## Search over share of N replaced by C for a chosen density of TaWN2 (Pmm2)

This search looks for the share of N replaced by C at which the density of TaWN2 (Pmm2) equals 15.08 g/cm³ within 0.05 g/cm³. Each run is a MACE-MPA-0 calculation in MACE 0.3.16. Only the following settings can be used for a run: 0, 25, 50, 75 and 100 %.

At 50 %, the first calculation yields 15.28 g/cm³. Since the result is too high and one point does not show the direction, I add a run at 0 %. It yields 15.81 g/cm³. From the last two runs, a linear estimate gives roughly 69 %. I use 75 %, as close as the settings allow, and get 15.06 g/cm³. This result is close enough to the target of 15.08 g/cm³, and I end the search after three runs.

All runs described so far are summarized below, listed in the order they were made.

<table>
<tr><th>share replaced (%)</th><th>density (g/cm³)</th></tr>
<tr><td>50</td><td>15.28</td></tr>
<tr><td>0</td><td>15.81</td></tr>
<tr><td>75</td><td>15.06</td></tr>
</table>